# Searching crystals that contain zinc for a given minimum direct gap

The question now is which of 9 crystals that contain zinc has a minimum direct gap of 1.8 eV, to within 0.1 eV. I calculate the minimum direct gap with mBJ in VASP 6.6.1, one candidate at a time. For the structures I relied on a prior relaxation with PBEsol, a separate method from the one behind these numbers.

I already know the mean atomic mass of all candidates. Here it is:

```
candidate          mean atomic mass (u)
ZnSiAs2 (I-42d)                    60.8
Zn4TeSe3 (Cm)                      78.3
Rb2MgZnH6 (Fm-3m)                  26.7
ScZnInO4 (R3m)                     41.3
Zn2CdO3 (I-4m2)                    48.5
Zn2CdP2 (P-42m)                    61.0
Mg3ZnSn2O8 (R-3m)                  36.0
ZnCu2SiSe4 (I-4)                   67.1
Li2TiZnH8 (P-1)                    11.3
```

Among crystals that contain zinc, a higher mean atomic mass has mostly gone with a smaller minimum direct gap in earlier results, so I let that steer the search. To begin, I calculate ZnCu2SiSe4 and obtain a minimum direct gap of 1.5 eV. That is too low, so I turn to a crystal with a lower mean atomic mass: ZnSiAs2, at 60.8 u. It gives 1.8 eV. ZnSiAs2 meets the target of 1.8 eV with 1.8 eV, after two runs.